The task is to find the pressure that brings the minimum optical phonon frequency of TiO2 (I4_1/amd) to 148.5 cm⁻¹ within 0.6 cm⁻¹. I use PBEsol in Quantum ESPRESSO for each run. Only the following settings can be computed: 0, 3, 6, 9 and 12 GPa.

The first run, at 0 GPa, gives 134.7 cm⁻¹. Starting from the extreme setting gave a value that is too low, so I move inward to 3 GPa. The result is 143.1 cm⁻¹. From the last two points, a straight line gives roughly 4.9 GPa. The closest setting I can use is 6 GPa, and it gives 148.4 cm⁻¹. With this I have met the target of 148.5 cm⁻¹ after three runs.